## Which of the single layers meets a target electron affinity

This search uses PBE0@PBE in GPAW to calculate the electron affinity of 9 single layers, one at a time, until one comes to 3.00 eV within 0.07 eV. Structure relaxation was done separately, with LDA, ahead of the calculations reported here. From previous calculations, the band gap of every candidate is known. The table lists them.

| candidate | band gap (eV) |
|---|---|
| Sb2Se3 | 1.873 |
| InSe | 3.116 |
| MgPb2O3 | 4.427 |
| MgSn2O3 | 3.891 |
| In2Se3 | 2.742 |
| InTe | 2.532 |
| Bi2Se3 | 2.365 |
| InS | 3.466 |
| As2Se3 | 1.880 |

Previous results for single layers point to a simple pattern. Where the band gap is larger, the electron affinity is mostly smaller, and the search follows that. We start with In2Se3. Its electron affinity comes out at 3.48 eV. The result is above the target. Moving to a larger band gap, we try InSe (3.116 eV), which gives 3.01 eV. This is the crystal we were looking for, found after two runs.